**Finding the share of Se replaced by S at which Se (P3_221) has the desired band gap**

This search concerns Se (P3_221): which share of Se replaced by S brings its band gap to 1.640 eV, within 0.050 eV? Each run is a calculation with HSE06@PBE in GPAW 26.7.0. The crystal structures had been relaxed beforehand with a different method, PBE+D3(BJ). Runs may be made at 0, 33.3, 44.4, 77.8 and 100 %. No other settings are possible.

A first run is made at 33.3 %. It gives 1.552 eV. Too low. With one run only, the direction is unclear, and a second run at 44.4 % is made. It yields 1.675 eV. This value meets the tolerance, and no further runs are needed. An interpolation between the runs places the exact target of 1.640 eV at about 41.2 %.